For CeRu4P12 (Im-3), a volume per atom of 14.599 Å³ is targeted, with a tolerance of 0.030 Å³. The pressure is varied, and each setting is calculated with LDA in the unnamed plane-wave code. Each calculation must use one of the settings 0, 2, 4, 6 and 8 GPa. Settings outside this list are not available.

The search begins at 0 GPa, which gives 14.885 Å³. The value obtained so far was too high. It is known that pressure lowers the volume per atom. The next run therefore used 4 GPa, on the side this points to. It gave 14.585 Å³. With 14.585 Å³ at 4 GPa, the target is reached. This took two runs. Interpolation between the calculated points gives about 3.81 GPa for exactly 14.599 Å³.